We look among 12 crystals that contain palladium for a basal-plane product of resistivity and mean free path of 4.211 ×10⁻¹⁶ Ω m², within 0.400 ×10⁻¹⁶ Ω m². The basal-plane product of resistivity and mean free path is computed for a single candidate at a time, using PBEsol in VASP. Earlier calculations supply one number per candidate: its volume per atom. The table gives these numbers.

| candidate | structure | volume per atom (Å³) |
|---|---|---|
| AgPd3 | I4/mmm | 15.01 |
| V2Pd | P4/nmm | 13.51 |
| Ag3Pd | I4/mmm | 16.03 |
| CoCuPdSn | P3m1 | 15.84 |
| AgPdSnSb | P3m1 | 21.40 |
| SrCuPdGe2 | I-4m2 | 18.80 |
| Ag3Pd2 | P-3m1 | 17.78 |
| InNiPd | P4/nmm | 15.64 |
| CoNi2Pd | I-4m2 | 11.53 |
| PdRh | P-3m1 | 14.00 |
| LaPd2Ge2 | I4/mmm | 18.95 |
| Al3Pd2 | P-3m1 | 15.78 |

The choice follows a trend seen in earlier results for crystals that contain palladium. In these crystals, the basal-plane product of resistivity and mean free path mostly rises with the volume per atom. A larger volume per atom usually means a larger basal-plane product of resistivity and mean free path.

The first candidate is Ag3Pd2. Its basal-plane product of resistivity and mean free path comes out at 16.103 ×10⁻¹⁶ Ω m². Too high. PdRh has a smaller volume per atom, namely 14.00 Å³, so it comes next. It gives 4.340 ×10⁻¹⁶ Ω m². The result is within the tolerance of the target value. This crystal is the answer.